Which of 8 films that contain phosphorus has an ionisation energy of 5.38 eV, within 0.03 eV? The ionisation energy was calculated with PBE in VASP 6.6.1, one candidate at a time. Previous calculations already provide the mean nearest-neighbour distance for all candidates. They are collected in the table.

\begin{tabular}{lrrr}
\hline
candidate & crystal structure & film & mean nearest-neighbour distance (Å) \\
\hline
Al2InAs2P(100) & Imm2 & 4.1 Å & 2.40 \\
Ta2AsP(010) & Imm2 & 3.4 Å & 2.46 \\
Al5As3P2(11-20) & R3m & 6.0 Å & 2.40 \\
GaIn4As3P2(100) & Imm2 & 8.5 Å & 2.56 \\
Al5As4P(100) & Imm2 & 4.0 Å & 2.38 \\
Li2AgP(0001) & P6\_3/mmc & 7.7 Å & 2.52 \\
Al6As5P(010) & Cm & 12.1 Å & 2.43 \\
Al5P4N(100) & Imm2 & 7.5 Å & 2.16 \\
\hline
\end{tabular}

Among films that contain phosphorus, a larger mean nearest-neighbour distance has mostly gone with a lower ionisation energy in earlier results, and the search uses this.

The search begins with Al5As4P(100), which gives 5.71 eV. Too high, so we looked for a larger mean nearest-neighbour distance. The choice is Al5As3P2(11-20), whose mean nearest-neighbour distance is 2.40 Å, and the result is 5.42 eV. Above the target, so the search turns to a larger mean nearest-neighbour distance. For Al6As5P(010), with a mean nearest-neighbour distance of 2.43 Å, the result is 5.37 eV. So this is the crystal we were after, and no further candidates need checking.